The task is to find the biaxial strain in the (001) plane at which the strain normal to the plane of BaSe (rock salt) reaches 0.406 %, within 0.040 %, using PBEsol calculations in ABINIT 10.8.3. The available settings were limited to -1.5, -0.75, +0.75 and +1.5 %.

Starting at +0.75 %, the calculation gives -0.200 %.

So far the result is too low, and because a crystal that is stretched in a plane usually gets thinner across it, the search moves to -1.5 %. There the calculation gives 0.408 %.

Here the target of 0.406 % is met within the tolerance, after two runs in total.